The goal is a surface energy of 0.556 J/m², within 0.001 J/m², for BaTe (rock salt). The setting to adjust is the thickness of a film with (110) faces, and each run uses PBE in SIESTA 5.4.2. The settings that can be run are 4.9, 9.8, 14.7 and 19.7 Å, and nothing in between.

The first run, at 19.7 Å, gives 0.560 J/m².

Since the starting setting was an extreme one and its result came out too high, the search can only move in one direction. Trying 9.8 Å gives 0.540 J/m².

The target lies between the results at 9.8 Å and 19.7 Å, so the next run is at 14.7 Å, between the two. It gives 0.557 J/m².

This result lies within the tolerance, and the search ends here.